### Target formation energy search across crystals that contain gallium

We go through 11 crystals that contain gallium one at a time, computing the formation energy with PBEsol in VASP 6.6.1, until one lands within 0.0500 eV/atom of -0.2228 eV/atom.

For each candidate, the volume per atom is already known from earlier calculations. The table collects these values.

| candidate | structure | volume per atom (Å³) |
|---|---|---|
| Al2GaN3 | Pm | 10.77 |
| Ca2Ga3Pb3 | P-4m2 | 24.25 |
| Mn2GaCo4Pb | R-3m | 12.37 |
| Ga3P2N | P3m1 | 17.09 |
| LiMgGa2Ge2 | P3m1 | 17.97 |
| V3Ga2N | P4_132 | 11.59 |
| Zn4GaCuO6 | P2/m | 9.89 |
| SmGa2FeNi | I-4m2 | 16.53 |
| AlGa5N6 | P3m1 | 11.21 |
| Al2GaN3 | P6_3mc | 10.77 |
| GaIn2TlSb4 | Pm | 33.52 |

Within crystals that contain gallium, earlier results show that a larger volume per atom mostly means a higher formation energy. The search relies on this rule for these crystals only.

We begin the search at AlGa5N6, which yields -0.7722 eV/atom. Since the value is too low, we try LiMgGa2Ge2, which has a larger volume per atom (17.97 Å³). Result: -0.1668 eV/atom. A straight line through the last two results puts the target at a volume per atom of about 17.34 Å³. Of the candidates left, Ga3P2N comes nearest (17.09 Å³) and gives -0.2540 eV/atom. This crystal is the one the search looks for, so it stops here.